The question here is the thickness of a film with (0001) faces at which Ti (hcp) attains a density of states near the Fermi level of 2.16 states/eV per atom, within 0.04 states/eV per atom, and it is answered by calculations with LDA (VWN) in FLEUR. All structures had first been relaxed with PBE. Runs could be performed at 7, 11.6, 16.2 and 20.9 Å and at no other settings.

A first calculation at 11.6 Å gives 1.52 states/eV per atom. This is too low, and one run does not show which way to go, so a second run is made at 20.9 Å. It gives 1.40 states/eV per atom.

Turning in the other direction, a run at 7 Å gives 2.15 states/eV per atom. That result is within the tolerance, and no further runs were needed.